### Selection of a crystal with a given maximum gap near the Fermi level from a set of point defects in crystals that contain tellurium

The task is to identify which of 13 point defects in crystals that contain tellurium has a maximum gap near the Fermi level of 0.39 eV within 0.01 eV. Candidates are calculated one after another with rev-vdW-DF2, using CP2K. Earlier calculations provide the change in volume per atom of every candidate, as summarised in the table below.

\begin{tabular}{lrrr}
\hline
candidate & crystal structure & defect & change in volume (\%) \\
\hline
GeSb2Te4 & R3m & Na-doped, cell of 49 atoms & 0.118 \\
SnSb2Te4 & R-3m & 6.25\% P & -2.603 \\
W2TeS3 & Pmn2\_1 & P-doped, cell of 24 atoms & -2.692 \\
WMoTe4 & P-3m1 & 4.17\% P & -1.504 \\
In2TeSe & R3m & Bi-doped, cell of 28 atoms & 1.419 \\
Ge2Sb2Te5 & P-3m1 & 12.5\% Sn & -0.679 \\
MoTe2 & P6\_3/mmc & 6.25\% Sb & -1.226 \\
Pb3TeSeS & P3m1 & Bi-doped, cell of 24 atoms & -0.394 \\
Ge3SnTe3Se & Pm & In-doped, cell of 32 atoms & -0.777 \\
SnBiSbTe4 & R3m & Zr-doped, cell of 28 atoms & -0.595 \\
WMoTe2Se2 & P-6m2 & Bi-doped, cell of 24 atoms & 0.053 \\
PbTe & rock salt & Au-doped, cell of 32 atoms & -2.357 \\
Cs2Te3 & Cmc2\_1 & 12.5\% Ba & -3.114 \\
\hline
\end{tabular}

In earlier results for point defects in crystals that contain tellurium, the change in volume per atom and the maximum gap near the Fermi level mostly change in opposite directions. This relation, limited to point defects in crystals that contain tellurium, served as a guide in the search.

The search is started with Na-doped GeSb2Te4, which gives 0.25 eV.

A crystal with a smaller change in volume per atom is required because the result lies below the target. MoTe2 with 6.25% Sb, with a change in volume per atom of -1.226 %, is calculated next and gives 0.39 eV.

This crystal is thus the one sought, and no further candidates were calculated. In total, two runs were made.